The question was at which pressure the mean nearest-neighbour distance of Cu2IN (I-4m2) would reach 1.9589 Å, within 0.0030 Å. Calculations with LDA in GPAW were used to answer it. No settings other than 0, 2, 4, 6 and 8 GPa could be used for the runs.

The value obtained in the first run, at 0 GPa, was 2.0094 Å. The value obtained so far was too high. Since pressure usually brings the atoms closer together, the next run used 2 GPa, which gave 1.9950 Å. The change had been in the right direction but too small. A run further on, at 6 GPa, gave 1.9700 Å. A linear estimate from the last two runs placed the target near 7.8 GPa. The run was made at the nearest available setting, 8 GPa, and gave 1.9593 Å. Since the value was within the tolerance, the search concluded, having required four runs in all.